## Target mean nearest-neighbour distance among crystals of space group P4/mmm

To identify which of 9 crystals of space group P4/mmm has a mean nearest-neighbour distance of 2.7500 Å, within 0.0200 Å, candidates are calculated singly with PBE+D3(BJ) in GPAW 26.7.0. The candidates and their known mean atomic mass are as follows.

| candidate | mean atomic mass (u) |
|---|---|
| CuBr2 | 74 |
| Al2AsN | 36 |
| BaSrO2 | 64 |
| Na4SrTe2F2 | 53 |
| BiSe3 | 111 |
| CuSe3 | 75 |
| CuCl2 | 45 |
| LiAg | 57 |
| SbSe3 | 90 |

Earlier results for crystals of space group P4/mmm show that a higher mean atomic mass mostly comes with a larger mean nearest-neighbour distance. This trend guides the choice of candidates. For CuSe3, the first candidate, the mean nearest-neighbour distance comes out as 2.4159 Å. This is below the target, so the next candidate has a higher mean atomic mass: BiSe3, with a mean atomic mass of 111 u. It gives 2.7494 Å. The search ends here, since this crystal meets the target within the tolerance.